For TaPtSe4 (C2/m), the pressure is to be found at which the mean nearest-neighbour distance comes to 2.542 Å ± 0.001 Å. Each setting is calculated with PBE+D3(BJ) in VASP 6.6.1. Calculations are available only at the following settings: 0, 1, 2, 3 and 4 GPa.

The first run, at 3 GPa, gives 2.546 Å.

Because pressure usually brings the atoms closer together, a result that is too high tells us which side to search next. The protocol takes 4 GPa and obtains 2.543 Å.

This value satisfies the tolerance, so the protocol stops at this point.